The question is which uniaxial strain along x gives Pd (fcc) a pressure of 4.5 GPa, with a tolerance of 0.3 GPa. PBE calculations in the unnamed code settle it. The choice is limited to -3.45, -3.21, -3, -2.45 and -0.25 %, since calculations are possible at these settings and at no others.

Starting at -3.21 %, the result is 6.0 GPa. It is known that stretching a crystal lowers the pressure in it. Because the current value is too high, the next run used -3 % and obtained 5.6 GPa. By a straight line through the last two runs, the target lies at about -2.42 %. Taking the nearest setting, -2.45 %, the result is 4.5 GPa. This is within the tolerance. The search is complete after three runs.